### Searching among crystals that contain potassium for a given maximum zone-centre phonon frequency without LO shift

The search concerns 13 crystals that contain potassium. The aim is to find one with a maximum zone-centre phonon frequency without LO shift of 819 cm⁻¹ ± 20 cm⁻¹, calculating the candidates one at a time with MACE-MPA-0 in MACE 0.3.16.

Earlier calculations provide the following volume per atom for the candidates.

```
candidate	volume per atom (Å³)
KAlSn2O6 (P4/mmm)	13.1
KSrTaNbO6 (F-43m)	13.4
KAsO2 (R-3m)	14.7
KScSn2O6 (P4/mmm)	13.1
K2TaBiO6 (Fm-3m)	14.3
KCu4O3 (P4/mmm)	13.9
KScCo2O6 (P4/mmm)	10.7
KTiBiO4 (P4/nmm)	14.5
KMgScH6 (P-6m2)	10.2
KI (NiAs type)	47.0
KBiS2 (R-3m)	27.9
KLiNb2Se6 (R32)	25.1
KMg9Co2 (P6/mmm)	23.8
```

Earlier results for crystals that contain potassium show that those with a larger volume per atom mostly have a lower maximum zone-centre phonon frequency without LO shift. This guides the choice.

1. For the first candidate, KMg9Co2, the calculated maximum zone-centre phonon frequency without LO shift is 284 cm⁻¹.
2. The result falls short of the target. The next candidate should have a smaller volume per atom, and KMgScH6, at 10.2 Å³, is chosen. It yields 1252 cm⁻¹.
3. The last two results, taken on a straight line, point to a volume per atom near 16.3 Å³. The next candidate is therefore KAsO2, at 14.7 Å³, which gives 367 cm⁻¹.
4. To raise the value, a candidate with a smaller volume per atom is taken: KAlSn2O6, at 13.1 Å³. The result is 810 cm⁻¹.

The result matches the target of 819 cm⁻¹ within the tolerance. This crystal is the one looked for.